We seek, among 10 crystals that contain hydrogen, a crystal with a band gap of 3.45 eV. A deviation of 0.10 eV is accepted. Each candidate is calculated separately with PBEsol, using CP2K.

The volume per atom of each candidate is known from earlier calculations. The values are listed below.

| candidate | structure | volume per atom (Å³) |
|---|---|---|
| K2H4BrCl5O2 | P1 | 24.915 |
| Rb4HCl3 | I4/mmm | 33.527 |
| SrGaGeH | P3m1 | 19.162 |
| Cu2H3ClO3 | R-3m | 10.533 |
| SrMgH4 | P4/mmm | 12.223 |
| Cu2H3BrO3 | R-3m | 11.053 |
| La2HSe2F | P-6m2 | 20.076 |
| Ca2AsH3O6 | P-62m | 10.805 |
| KHCl2 | I4/mcm | 23.282 |
| KH2BrCl2O | Pc | 25.287 |

We draw on earlier results for crystals that contain hydrogen. In these, a larger volume per atom usually comes with a larger band gap. The search is guided accordingly.

First, KHCl2 is calculated. Its band gap is 5.40 eV.

Too high. We move to a smaller volume per atom and select SrMgH4, with 12.223 Å³. There the value is 0.00 eV.

A straight line through the two latest results suggests a volume per atom of about 19.288 Å³. Since SrGaGeH lies nearest, at 19.162 Å³, it is calculated next. The value is 0.35 eV.

This is too low. The next candidate should have a larger volume per atom. We take La2HSe2F, with a volume per atom of 20.076 Å³. It gives 1.59 eV.

The search ends here without a match. The results so far, together with the rule that guided the search, place the wanted crystal at a volume per atom between 20.076 Å³ and 23.282 Å³. None of the untried candidates lies in that range. The closest result was that of La2HSe2F, at 1.59 eV.